Using SCAN in GPAW, calculate the band gap of 10 crystals that contain indium one by one until one comes to 6.09 eV within 0.09 eV. Geometries: taken from a prior relaxation with PBEsol. Candidates with their known mean atomic mass:

| candidate | structure | mean atomic mass (u) |
|---|---|---|
| InAlN2 | Pm | 42.5 |
| YInN2 | P3m1 | 57.9 |
| GaInBP3 | P3m1 | 48.0 |
| InBSbAs | Pmm2 | 80.6 |
| In2AsP | P-4m2 | 83.9 |
| GaIn5P6 | P3m1 | 69.1 |
| InSe | Pnnm | 96.9 |
| Ga5InAs6 | P3m1 | 76.1 |
| AlInF6 | R-3 | 32.0 |
| YInAu2 | Heusler | 149.4 |

In earlier results for crystals that contain indium, a smaller band gap was mostly found together with a higher mean atomic mass. This steers the choice.

For InAlN2, taken first, the calculated band gap is 2.17 eV. Result below target. Next candidate AlInF6, whose mean atomic mass of 32.0 u is lower. It gives 6.12 eV. This crystal meets the target of 6.09 eV. Search ended after two runs.